We ask at which share of In replaced by Ga the volume per atom of InSb (zinc blende) reaches 33.77 Å³, within 0.30 Å³, and answer this with calculations using LDA in VASP 6.6.1. Only the settings 0, 25, 50, 75 and 100 % enter the calculations, so the answer must come from among them.

Starting at 100 %, we find 27.78 Å³. Because the opening run already sits at the end of the range and falls short of the target, the search can only continue in one direction. The next run uses 50 % and yields 30.71 Å³.

The last step helps but does not reach the target. Moving on to 25 % yields 32.19 Å³. We continue in the same direction to 0 %, since the last step did not go far enough. It gives 33.72 Å³. The value now falls within the tolerance, which ends the search after four runs.

The table below lists every run described above, in the order in which it was made.

```
share replaced (%),volume per atom (Å³)
100,27.78
50,30.71
25,32.19
0,33.72
```